**Looking through crystals of space group I422 for a crystal of the right mean nearest-neighbour distance**

We want to find, among 11 crystals of space group I422, one with a mean nearest-neighbour distance of 3.02 Å (within 0.01 Å). Each candidate is calculated in turn using PET-OMat-S in UPET. Each candidate's mean atomic mass is known beforehand and shown below.

| candidate | mean atomic mass (u) |
|---|---|
| InTl3S4 | 107 |
| MnFeGe4 | 67 |
| ScNbGe4 | 71 |
| NiHgPb4 | 181 |
| ZnAl4Cu | 39 |
| Ta4NiPt | 163 |
| In4CuAu | 120 |
| MnIn4Au | 119 |
| Al4CuRh | 46 |
| Ta2Se8I | 102 |
| NaCuB2Te4 | 77 |

For crystals of space group I422, earlier results show that those with a higher mean atomic mass mostly have a larger mean nearest-neighbour distance. That helps decide which candidate to try next.

The first candidate is Ta4NiPt, with a mean nearest-neighbour distance of 2.63 Å.

That falls short, so the next candidate is NiHgPb4, with a higher mean atomic mass of 181 u. Its result is 3.03 Å.

With this result the crystal counts as a match for 3.02 Å, and no further candidates need to be checked.